Among 12 crystals that contain molybdenum, we look for one whose effective electron mass equals 0.92 mₑ to within 0.10 mₑ. The effective electron mass is calculated with PBEsol in VASP, one candidate after another. The table below gives the minimum direct gap of every candidate, taken from earlier calculations.

| candidate | structure | minimum direct gap (eV) |
|---|---|---|
| WMo2TeO12 | Cm | 0.80 |
| LiGaMo2O8 | P-1 | 3.31 |
| CaCdMo2O8 | I-4 | 2.73 |
| Mg2CrMoO8 | Amm2 | 2.58 |
| HfFe2MoSb2 | R3m | 0.44 |
| CaTiMoO6 | P312 | 2.83 |
| CrMoO6 | Amm2 | 2.00 |
| Al2MoO6 | P-31m | 2.20 |
| MoPbO4 | I4_1/a | 2.68 |
| CaMoSnO6 | P312 | 2.20 |
| BaMo2Se2O11 | Cmc2_1 | 2.48 |
| W3MoSe12 | P4 | 0.43 |

Our choice is guided by earlier results for crystals that contain molybdenum, in which a larger minimum direct gap mostly went along with a larger effective electron mass.

1. We start with W3MoSe12, whose effective electron mass comes out as 0.31 mₑ.
2. As the last result is too low, we pick WMo2TeO12, whose minimum direct gap of 0.80 eV is larger, and find 0.58 mₑ.
3. Since the value is too low, the search turns to a larger minimum direct gap, choosing Al2MoO6 (2.20 eV). It gives 1.64 mₑ.
4. As the last result is too high, we pick CrMoO6, whose minimum direct gap of 2.00 eV is smaller, and find 0.88 mₑ.

Since this is within the tolerance of the target, this crystal is the one we were looking for.